The task is to find, among 8 crystals of space group Pm-3m, one with a shear modulus of 24 GPa within 2 GPa. Each candidate is calculated in turn with PET-OMat-S+D3(BJ) in UPET 0.3.1. The mean nearest-neighbour distance of each candidate is known from earlier calculations:

```json
[
  {"candidate": "La3LuN4", "mean nearest-neighbour distance (Å)": 2.576},
  {"candidate": "Sr3NCl3", "mean nearest-neighbour distance (Å)": 2.846},
  {"candidate": "Ca3BiCl3", "mean nearest-neighbour distance (Å)": 2.985},
  {"candidate": "Sr4Se3S", "mean nearest-neighbour distance (Å)": 3.083},
  {"candidate": "Sr3AsCl3", "mean nearest-neighbour distance (Å)": 3.025},
  {"candidate": "Sr4SeS3", "mean nearest-neighbour distance (Å)": 3.025},
  {"candidate": "K8Se3S", "mean nearest-neighbour distance (Å)": 3.234},
  {"candidate": "Ca3AsN", "mean nearest-neighbour distance (Å)": 2.547}
]
```

Guide for the choice: in earlier results for crystals of space group Pm-3m, the shear modulus is mostly lower where the mean nearest-neighbour distance is larger.

Candidate one, Sr3NCl3, has a shear modulus of 30 GPa. The result lies above the target, so Sr3AsCl3, whose mean nearest-neighbour distance is larger at 3.025 Å, is tried. It gives 23 GPa. Here the crystal meets the target of 24 GPa, and no further candidates need checking.